This section determines the number of layers at which the band gap of MoTe2 (P6_3/mmc) reaches 2.032 eV, within 0.030 eV. The answer is obtained from PBE0@PBE calculations in GPAW 26.7.0. The calculations used structures previously relaxed with rev-vdW-DF2. The available runs are restricted to the settings 1, 2, 3 and 4 layers.

At 3 layers, the first run yields 1.876 eV. This is below the target, and a single run does not show in which direction to move. A second run is therefore made at 2 layers. It gives 2.022 eV. With this result the target of 2.032 eV is met within the tolerance, and the search ends.